We look for the pressure that brings the lattice parameter a of Cd2SeS (P4/mmm) to 3.81 Å, allowing a deviation of 0.01 Å. The runs are LDA calculations carried out in Quantum ESPRESSO 7.5. Calculations are available only at 0, 2, 4, 6 and 8 GPa, so the answer has to be chosen from among these settings.

We begin at 0 GPa and obtain 3.86 Å.
We know that pressure usually shortens the lattice parameters. With the value so far too high, this tells us to continue with 2 GPa, and that run yields 3.83 Å.
Taking the last two runs as points on a straight line puts the target at roughly 3.3 GPa. Running at 4 GPa, as near to that as the settings allow, gives 3.81 Å.
Since this lies within the tolerance of the target value, we stop here, having made three runs in total.